We calculate the minimum direct gap of 10 crystals of four elements one after another, with HSE06@PBE in GPAW, until one lands within 0.3 eV of 1.5 eV. Structure relaxation precedes these calculations and uses PBE. For every candidate, the mean atomic mass is known in advance:

| candidate | structure | mean atomic mass (u) |
|---|---|---|
| CsZr2InO6 | P4/mmm | 52.6 |
| LaBe2N2Cl | P-6m2 | 36.7 |
| Cs2NaInF6 | Fm-3m | 51.8 |
| SiSn2CO8 | C2 | 33.8 |
| CsBa2AsCl2 | P-6m2 | 92.2 |
| Rb2Na2PBr | P4mm | 54.6 |
| Zn3Cd3Te4Se2 | P3m1 | 100.1 |
| Li6TaNbO16 | C2 | 23.8 |
| K4GeCS6 | P-62m | 36.1 |
| CsHSO4 | P2_1/c | 32.9 |

Among crystals of four elements, earlier results show that a higher mean atomic mass mostly goes with a smaller minimum direct gap. This guides the choice.

The search begins with LaBe2N2Cl, whose minimum direct gap is 3.2 eV.

That is too high, so the next candidate has a higher mean atomic mass: Rb2Na2PBr, at 54.6 u. It gives 0.8 eV.

The last two results, joined by a straight line, call for a mean atomic mass near 49.4 u. Among the candidates left, Cs2NaInF6 at 51.8 u comes nearest and gives 7.5 eV.

Since the value is too high, we choose CsZr2InO6, whose mean atomic mass is higher at 52.6 u. Its result is 1.6 eV.

The result matches the target of 1.5 eV within the tolerance. This is the crystal the search looks for.